Among 9 crystals that contain hydrogen, we look for one with a bulk modulus of 51 GPa, to within 2 GPa. Candidates are calculated one after another with PBEsol+D3 in SIESTA. The table gives the mean nearest-neighbour distance of the candidates, taken from earlier calculations.

| candidate | structure | mean nearest-neighbour distance (Å) |
|---|---|---|
| Rb4HCl3 | P4/mmm | 3.15 |
| K3NaH4 | Pm-3m | 2.71 |
| KH | rock salt | 2.78 |
| KNaH2 | P4/mmm | 2.62 |
| KNa3H4 | Pm-3m | 2.51 |
| Mg3H4O5 | P-3m1 | 1.35 |
| NaH | rock salt | 2.37 |
| Ca4H3F5 | P-43m | 2.33 |
| Ca4H7F | P-43m | 2.31 |

Within crystals that contain hydrogen, earlier results show that candidates with a larger mean nearest-neighbour distance mostly have a lower bulk modulus. The next candidate is chosen accordingly. The first candidate is KNaH2. Its bulk modulus comes out at 18 GPa. To raise the result, Ca4H7F is taken next, with a smaller mean nearest-neighbour distance of 2.31 Å. It gives 50 GPa. This crystal meets the target 51 GPa within the tolerance, so it is the one sought. The search ends after two runs.